The target is a density of 7.69 g/cm³, within 0.10 g/cm³, among 11 crystals that contain antimony. Calculations with MACE-MPA-0 in MACE 0.3.16 were done for one candidate at a time. For each candidate, the known mean atomic mass is shown in the table below.

| candidate | mean atomic mass (u) |
|---|---|
| In4SbP2N (R3m) | 82.1 |
| AlGaIn3Sb5 (Cm) | 105.0 |
| BSbAsP (R3m) | 59.6 |
| In3SbAsN (Cm) | 92.5 |
| BiSbP2O10 (P-1) | 39.5 |
| Co6PbSb (P4/mmm) | 85.3 |
| BiSbO4 (Cmmm) | 65.8 |
| Y3ScNi4Sb4 (P-43m) | 86.1 |
| Al6InSb5P2 (R3m) | 67.7 |
| Al2BSb3 (P3m1) | 71.7 |
| AgSb3 (Cu3Au type) | 118.3 |

Earlier results for crystals that contain antimony show that those with a higher mean atomic mass mostly have a higher density, and this was used to guide the choice of candidates.

For the first candidate, BiSbP2O10, the density is 4.77 g/cm³. The value is below the target, so the next candidate has a higher mean atomic mass. This is Al2BSb3 (71.7 u), which gives 4.56 g/cm³. For Al2BSb3 the value went the wrong way, which shows that the mean atomic mass does not decide everything. The search carries on from here. Since the result is too low, I moved to AgSb3, whose mean atomic mass is higher at 118.3 u, and this gives 7.73 g/cm³. This meets the target: AgSb3 gives 7.73 g/cm³, after three runs altogether.